# A target band gap among crystals of space group C2

Here 14 crystals of space group C2 are searched for a band gap of 0.740 eV, within 0.100 eV, with one candidate at a time calculated by PBE in GPAW. Structural relaxation preceded these calculations and was done with PBEsol. Listed below is the mean atomic mass of every candidate, which is known in advance.

```
candidate    mean atomic mass (u)
Te8S                        117.0
MgZnO2                       30.4
WSiGe2O8                     40.4
TaNb3P4                      72.9
MgCdAs2O7                    36.2
Al3In2As5                    68.5
Li4C2SO5                     13.7
ZnCdBi4Se8                  117.5
Si2GeSnO8                    31.3
SiS2                         30.7
ZnIn2Te2Se2                 101.2
Ga2In3Sb5                   109.3
Te11Se                      123.5
Zr2HfO6                      50.8
```

For crystals of space group C2, earlier results indicate that the band gap is mostly smaller where the mean atomic mass is higher. The search uses this as a guide. Calculated first, Si2GeSnO8 gives 3.463 eV. With the result above the target, ZnIn2Te2Se2 is chosen for its higher mean atomic mass of 101.2 u. It gives 0.686 eV. Since this is within the tolerance of the target value, this crystal is the one that was looked for, found after two runs.